This section searches 14 crystals that contain aluminium for a minimum direct gap of 0.95 eV ± 0.10 eV. Calculations use PBE in CP2K, one candidate at a time.

The volume per atom of each candidate is known from earlier calculations:

| candidate | structure | volume per atom (Å³) |
|---|---|---|
| Al2SiGeO7 | Cm | 10.797 |
| ScAl3N4 | Pm | 11.548 |
| YAlN2 | R-3m | 11.635 |
| LaAlP2 | P3m1 | 28.116 |
| Al2Ga5InP8 | Cm | 21.677 |
| Al5GaP5N | Cm | 18.936 |
| AlGaCu2O4 | P2/m | 10.922 |
| Al4GaAs5 | Imm2 | 23.753 |
| Al2PN | Pmc2_1 | 14.997 |
| Al2InAs3 | I-4m2 | 25.430 |
| LaLuAl2O6 | P-3m1 | 12.724 |
| Al3InSb4 | Amm2 | 31.794 |
| AlAgS2 | P3m1 | 18.634 |
| LaTa2AlSe8 | C2 | 26.742 |

Among crystals that contain aluminium, a larger volume per atom has mostly gone with a smaller minimum direct gap in earlier results, and the search uses this.

First calculated: LaLuAl2O6, with a minimum direct gap of 3.59 eV. Since the value is above the target, LaAlP2 is chosen for its larger volume per atom (28.116 Å³). Result: 0.98 eV. This crystal fits the search, which ends after two runs.